The question here is at which thickness of a film with (11-20) faces the mean nearest-neighbour distance of MgCd3Te2S2 (R3m) reaches 2.566 Å, within 0.001 Å. It is answered with PET-OMAD-S calculations in UPET. For this question the available runs cover 4.3, 6.5, 8.7 and 10.8 Å only.

Starting at 4.3 Å, the calculation gives 2.543 Å. The opening run sat at the end of the available range and fell short of the target. Only one direction is left to try, so 8.7 Å follows, with a result of 2.566 Å. This result lies within the tolerance, and the search ends.